Finding a crystal with a given longitudinal speed of sound among crystals of three elements

Target longitudinal speed of sound 5.844 km/s, tolerance 0.200 km/s, among 14 crystals of three elements. Calculations one candidate at a time, PET-OMat-S in UPET 0.3.1. Earlier calculations give the following volume per atom for the candidates.

| candidate | volume per atom (Å³) |
|---|---|
| TiSi3C4 (P3m1) | 11.19 |
| ZrTaC (P3m1) | 15.46 |
| TiIn3O6 (R3) | 12.85 |
| CaLiAs (P-6m2) | 21.73 |
| Ti2InW (P4/mmm) | 17.73 |
| Cu2AgRh (Pmm2) | 14.11 |
| ZrVC2 (C2/m) | 11.01 |
| InB2N3 (P3m1) | 8.91 |
| CaCuBi (half-Heusler) | 25.10 |
| In7As6P (R3m) | 29.20 |
| ZrTaC2 (P4/mmm) | 12.03 |
| ScInPd2 (Heusler) | 17.86 |
| AlGa2As3 (P3m1) | 23.72 |
| In2Ni2Pd (P3m1) | 16.93 |

Earlier results for crystals of three elements show that a larger volume per atom mostly goes with a lower longitudinal speed of sound. This guides the choice of the next candidate.

Starting with ZrVC2, the longitudinal speed of sound comes out as 8.245 km/s.

A larger volume per atom should lower the result. Candidate ScInPd2 (17.86 Å³) gives 4.310 km/s.

The last two results, joined by a straight line, place the target near a volume per atom of 15.19 Å³. Of the remaining candidates, ZrTaC (15.46 Å³) is closest. Result 5.084 km/s.

Straight-line estimate: volume per atom 13.10 Å³. Next: TiIn3O6, at 12.85 Å³. Result 5.716 km/s.

That matches the target within tolerance. The search ends with this crystal.